The aim was to find which of 16 crystals that contain oxygen had a density of 5.32 g/cm³, within 0.10 g/cm³. The density was calculated for one candidate at a time with TPSS in VASP. The table below gives the known mean atomic mass of each candidate.

```
candidate,structure,mean atomic mass (u)
BaTaAsO2,P4/mmm,85.0
LaTiAlSnO6,F-43m,42.8
Sr2ZrHfO6,I4/m,54.1
SrGeO3,cubic perovskite,41.6
SrO,rock salt,51.8
Cu2O3,Pn-3m,35.0
Ca2GeO4,I4/mmm,31.0
La2O3,P-3m1,65.2
SrSnO3,R-3c,50.9
Ca2TiPbO6,P4/mmm,43.1
TaSi2BiO8,I-4m2,47.8
BaCaHf2O6,Amm2,63.0
TaNb2CO2,Cm,68.5
Mg5HgO6,Cmmm,34.8
CaZn3O4,I-42m,37.5
ScAl3O6,Cm,22.2
```

The choice of the next candidate was guided by earlier results for crystals that contain oxygen: in these, a higher mean atomic mass was mostly found together with a higher density. TaNb2CO2 was taken as the first candidate. Its density was 9.93 g/cm³. Since the value was too high, ScAl3O6 was calculated next, as its mean atomic mass of 22.2 u was lower. The result was 3.53 g/cm³. The straight line through the two latest results met the target at a mean atomic mass of about 35.1 u, and Cu2O3, at 35.0 u, was the nearest candidate left. It gave 5.69 g/cm³. A straight line through the last two results put the target at a mean atomic mass of about 32.8 u. Of the crystals left, Ca2GeO4 came nearest (31.0 u), and it gave 4.28 g/cm³. A linear estimate from the last two results placed the target near a mean atomic mass of 34.0 u. The closest remaining candidate was Mg5HgO6, at 34.8 u, which gave 5.41 g/cm³. This crystal met the target of 5.32 g/cm³ and was therefore the one sought.